Among 12 crystals that contain calcium, I want one whose minimum direct gap is 5.0 eV, within 0.2 eV. I run HSE06 in VASP 6.6.1, one candidate after another. All structures had been relaxed with PBE first.

I already have the mean atomic mass for each candidate. It is listed here:

| candidate | mean atomic mass (u) |
|---|---|
| CaTi2PbO6 (P4/mmm) | 43.9 |
| CaLa4CdSe8 (I-4) | 95.7 |
| BaCaRe2H18 (P-3m1) | 25.8 |
| CaTa2O6 (P4_2/mnm) | 55.3 |
| CaSc2TiO6 (R3) | 27.4 |
| CaMn2Sb2 (P-3m1) | 78.7 |
| CaLiAlF6 (P-31c) | 20.9 |
| Ca2ZrTiO6 (Pmm2) | 31.5 |
| Ca2TiSnO6 (P4/mmm) | 34.3 |
| CaSc2SnO6 (R-3) | 34.5 |
| CaY2SnS6 (P-6m2) | 52.9 |
| Ba3CaNb2O9 (P-3m1) | 52.1 |

Previous results for crystals that contain calcium link mean atomic mass and minimum direct gap. Those with a higher mean atomic mass mostly have a smaller minimum direct gap, and I choose on that basis. I begin with CaTi2PbO6 and get a minimum direct gap of 3.4 eV. Below target. The next choice is CaSc2TiO6, with a lower mean atomic mass of 27.4 u, giving 5.1 eV. This crystal meets the target. Done after two runs.